**Finding the biaxial strain in the (001) plane that gives Ga2AsP (Cm) a target mean nearest-neighbour distance**

For Ga2AsP (Cm), I searched for the biaxial strain in the (001) plane that brings the mean nearest-neighbour distance to 2.443 Å ± 0.002 Å. All runs used PBE in VASP. Calculations can be carried out at 0, +1.5, +3 and +4.5 % and at no other setting.

I began with a run at +1.5 %, which gave 2.424 Å. The value so far is too low. Since stretching a crystal usually moves its atoms apart, I moved to +4.5 %, which gave 2.448 Å.

The target lies between the results at +1.5 % and +4.5 %, so I ran +3 % next. It gave 2.436 Å. I found no setting that gives 2.443 Å within the tolerance. The settings +3 % and +4.5 % are adjacent, and their results lie on either side of the target without reaching it. Of the two, +4.5 % comes closest with 2.448 Å. Interpolating linearly, the target would be reached at about +3.9 %.